# The share of Sn replaced by Zr at which Si2GeSn3N8 (Pm) reaches a target density

At which share of Sn replaced by Zr does the density of Si2GeSn3N8 (Pm) come to 5.088 g/cm³, within 0.040 g/cm³? We determine this with PBE in VASP. Only the settings 0, 33.3, 66.7 and 100 % are open to calculation.

The search begins at 100 %, where the result is 4.348 g/cm³. A first result below the target at the outermost setting leaves only one direction open. The search therefore turns to 66.7 % and finds 4.615 g/cm³.

From a linear estimate through the last two runs, the target lies at about 8 %. The closest setting we can use is 0 %, which gives 5.083 g/cm³. This is close enough to the target of 5.088 g/cm³, which ends the search after three runs.